For CaF2 (fluorite), the task is to find the share of F replaced by Cl at which the maximum zone-centre vibration frequency equals 386.03 cm⁻¹ to within 8.00 cm⁻¹. The runs below are PBEsol calculations done in VASP 6.6.1. The runs can only be made at the following settings: 0, 12.5, 62.5, 75 and 100 %.

At 100 %, the first run gives a value of 227.14 cm⁻¹. The first run was made at an extreme setting, and the result was below the target. This leaves settings on one side only. We therefore try 75 % next and obtain 264.61 cm⁻¹. That step was in the right direction, but short of the target. A run further on, at 62.5 %, gives 286.02 cm⁻¹. Following a straight line through the last two points, the target should lie near 4 %. So the next run is at 0 %, the closest setting, and gives 388.82 cm⁻¹. Since this is close enough to 386.03 cm⁻¹, the search is complete.

The runs discussed above are gathered in the following table, listed in the order they were carried out.

```
share replaced (%)  max. vibration at Γ (cm⁻¹)
100                                     227.14
75                                      264.61
62.5                                    286.02
0                                       388.82
```